Biaxial strain in the (001) plane required for a target band gap in La2YAl3O9 (Cmmm)

The question here is at which biaxial strain in the (001) plane the band gap of La2YAl3O9 (Cmmm) reaches 3.056 eV, within 0.020 eV. Calculations with PBE in VASP are used to answer it. Only the settings 0, +1, +2 and +3 % can be used for the calculations.

We start at 0 %, which gives 3.241 eV. The starting setting sat at the edge of what is available, and the value it produced is too high. That leaves only settings on one side. Running +1 % next gives 3.067 eV. That result is close enough to 3.056 eV, and the search stops.